### Share of Ta replaced by Ti as a control parameter for the lattice parameter a of Ta3Si4Ge2 (C222)

It is to be determined at which share of Ta replaced by Ti the lattice parameter a of Ta3Si4Ge2 (C222) reaches 4.7957 Å, within 0.0030 Å. This is answered by calculations with PBE in VASP. The available settings are limited to 0, 33.3, 66.7 and 100 %, and no runs are possible at other values.

The initial setting is 66.7 %, for which the calculation gives 4.8123 Å. Because a single run gives no indication of how the setting should be changed to lower the value, a second run is performed at 33.3 %. The result is 4.8257 Å. The last step went in the wrong direction, so the next run is made on the other side, at 100 %. It gives 4.7975 Å. The target is thereby met within the tolerance, so no further runs are made.